A density of 5.59 g/cm³, within 0.02 g/cm³, is sought among 10 crystals of space group Aem2, calculating the candidates one by one with LDA in CP2K. The table gives the known mean atomic mass of each candidate.

```
candidate,mean atomic mass (u)
GaInAs2,84
CdGeAs2,84
Cd2GeSnAs4,89
CdCu2SiTe4,97
CdCu2SnTe4,109
VMoSi2Ge2,58
Mg4Te2SeS,58
ZrCdCu2Te4,105
CdSnAs2,95
MgSnO2,44
```

Among crystals of space group Aem2, a higher mean atomic mass has mostly come with a higher density in earlier results, which guides the selection.

The calculation for Cd2GeSnAs4, taken first, yields 5.73 g/cm³.

Since the result is too high, GaInAs2 is taken next, with its lower mean atomic mass of 84 u. It gives 5.60 g/cm³.

This crystal matches the target, and the search ends here.